**Finding a crystal with a given formation energy among crystals of space group Cmcm**

The search covers 10 crystals of space group Cmcm. The goal is a formation energy within 0.0500 eV/atom of -1.0278 eV/atom, computed with PBEsol in the unnamed plane-wave code for one candidate after another. The table lists the mean nearest-neighbour distance of each candidate, taken from earlier calculations.

\begin{tabular}{lr}
\hline
candidate & mean nearest-neighbour distance (Å) \\
\hline
V3Mo & 2.5450 \\
BaPdS2O & 2.2848 \\
ZrGe2 & 2.6712 \\
ThAu & 2.9755 \\
Cs2PbO3 & 2.3797 \\
ThAlPt2 & 2.6970 \\
W3Mo & 2.7238 \\
CaTeO4 & 1.9070 \\
V3Ru & 2.5278 \\
RbAg2I3 & 2.9650 \\
\hline
\end{tabular}

In earlier results on crystals of space group Cmcm, the formation energy was mostly higher for those with a larger mean nearest-neighbour distance. This trend guides the choice. ThAu is calculated first and gives -0.6135 eV/atom. The last result is above the target, so ThAlPt2 follows, whose mean nearest-neighbour distance of 2.6970 Å is smaller. It yields -1.0132 eV/atom. This crystal is the match, and the search concludes.